Finding the biaxial strain in the (001) plane that gives Sr3Ti2RuO9 (P4/mmm) its target mean nearest-neighbour distance

We want the biaxial strain in the (001) plane at which the mean nearest-neighbour distance of Sr3Ti2RuO9 (P4/mmm) comes to 2.139 Å, give or take 0.001 Å. Calculations with MACE-MPA-0 in MACE should tell us. Keep in mind that the calculations can only be done at 0, +0.75, +1.5 and +2.25 %.

We start at 0 % and get 2.130 Å.

So far the result is too low. We know that stretching a crystal usually moves its atoms apart, so that points to +0.75 % as the next setting. It gives 2.134 Å.

From the last two runs, a linear estimate lands at about +1.69 %. The closest setting we can use is +1.5 %. Result: 2.139 Å.

That is inside the tolerance, so the search stops here after three runs.